Search of crystals that contain molybdenum for a given mean nearest-neighbour distance

Which of 10 crystals that contain molybdenum has a mean nearest-neighbour distance of 2.8400 Å, within 0.0200 Å? Candidates are calculated one by one with PW91 in VASP 6.6.1.

Candidates with their known mean atomic mass:

| candidate | mean atomic mass (u) |
|---|---|
| ZrHfMo4N6 (P-3m1) | 61 |
| ZrWMo (Imma) | 124 |
| PtMo (WC type) | 146 |
| CuMo (R-3m) | 80 |
| WMoN2 (P-3m1) | 77 |
| NbMo (CsCl type) | 94 |
| ZrMoN2 (R-3m) | 54 |
| HfMoCN (P3m1) | 75 |
| WMoSi2C4 (P3m1) | 48 |
| MoGe2 (I4/mmm) | 80 |

Earlier results for crystals that contain molybdenum show that a higher mean atomic mass mostly comes with a larger mean nearest-neighbour distance. This guides the choice of candidate.

Run 1, NbMo: 2.8041 Å.

Result too low. Next candidate ZrWMo, mean atomic mass 124 u, higher than before. Result 2.8481 Å.

Match found after two runs: this is the crystal that was sought.